**Screening crystals of the Cu3Au type by linear thermal expansion coefficient at 300 K**

Which of 15 crystals of the Cu3Au type has a linear thermal expansion coefficient at 300 K of 18.5 ×10⁻⁶/K, within 0.6 ×10⁻⁶/K? The linear thermal expansion coefficient at 300 K is calculated for one candidate at a time with PBEsol in VASP 6.6.1. The table lists the Debye temperature of each candidate, taken from earlier calculations.

```
candidate  elastic Debye temperature (K)
ZrRh3                             449.82
Pt3Sn                             259.94
CaPb3                             152.87
InAu3                             136.85
YPd3                              321.85
Li3Ag                             255.65
MgAg3                             256.96
Al3Cu                             423.85
LaPd3                             288.14
AgPd3                             299.54
LaPb3                             160.95
ScRh3                             415.08
LiPt3                             326.24
ScPd3                             360.45
CuPd3                             322.27
```

Among crystals of the Cu3Au type, a higher Debye temperature has mostly gone with a smaller linear thermal expansion coefficient at 300 K in earlier results, and the search uses this. For CuPd3, the first candidate, the calculated linear thermal expansion coefficient at 300 K is 11.0 ×10⁻⁶/K. The last result is below the target, so Li3Ag follows, whose Debye temperature of 255.65 K is lower. It yields 34.5 ×10⁻⁶/K. A straight line through the last two results puts the target at a Debye temperature of about 301.01 K. Of the remaining candidates, AgPd3 comes nearest (299.54 K) and gives 11.3 ×10⁻⁶/K. A straight line through the two latest results reaches the target at a Debye temperature near 285.92 K. LaPd3 has the closest Debye temperature of the remaining crystals, 288.14 K, and yields 13.2 ×10⁻⁶/K. This is too low, so the next candidate has a lower Debye temperature: MgAg3, at 256.96 K. It gives 18.4 ×10⁻⁶/K. This crystal is the match, and the search concludes.